# Biaxial strain in the (110) plane required for a target band gap in SnPb4Se2S3 (I4/mmm)

The question addressed is at which biaxial strain in the (110) plane the band gap of SnPb4Se2S3 (I4/mmm) comes to 0.752 eV, within 0.006 eV. It is answered with LAK calculations in VASP. The crystal structures had been relaxed beforehand with r2SCAN. Calculations can be carried out at 0, +1.2, +2.4 and +3.6 % and at no other settings.

The first run, at 0 %, gives 0.656 eV. The first run was made at one end of the available settings, and its value was too low. Only settings on one side remain, so +2.4 % was run next. It gave 0.749 eV. The target of 0.752 eV is thereby met within the tolerance. No further runs are needed.